Search over thickness of a film with (11-20) faces for the surface energy of SiC (R-3m)

Calculations with PET-OMAD-S in UPET were used to find the thickness of a film with (11-20) faces at which the surface energy of SiC (R-3m) came to 2.560 J/m², to within 0.002 J/m². Runs were available for 4.6, 6.1, 7.7 and 9.2 Å, and only for these.

The first run, at 6.1 Å, gave 2.529 J/m². The value was below the target. With one run only the direction was unknown, so 4.6 Å was tried next, giving 2.484 J/m². Since the last change went in the wrong direction, the search turned to 7.7 Å. The result was 2.561 J/m². The search ended here, since the result was within the tolerance.

The runs described above are listed below in the order in which they were carried out.

```
thickness (Å)  surface energy (J/m²)
6.1                            2.529
4.6                            2.484
7.7                            2.561
```